### Biaxial strain in the (0001) plane as a means of setting the strain normal to the plane of GaSbP6 (R3m)

This entry records the search for the biaxial strain in the (0001) plane at which the strain normal to the plane of GaSbP6 (R3m) reaches 2.0 %, within 0.3 %. Each run is a PET-OMAD-S calculation performed in UPET. Calculations are available only at the following settings: -2, -1, +1 and +2 %.

Starting at +2 %, the value obtained is −2.8 %.

So far the result is too low. It is known that a crystal that is stretched in a plane usually gets thinner across it. The search therefore moves to +1 %, which yields −1.4 %.

A straight line through the last two runs reaches the target at about −1.4 %. The nearest available setting is −1 %, which gives 1.4 %.

Since the value approached the target without reaching it, the next setting, −2 %, lies further in the same direction. The result is 2.8 %.

Although the target of 2.0 % lies between the results for −2 % and −1 %, two adjacent settings, neither result is within the tolerance, and no further setting remains. Of the two, −1 % is closer, with 1.4 %. A linear estimate places the target at about −1.4 %.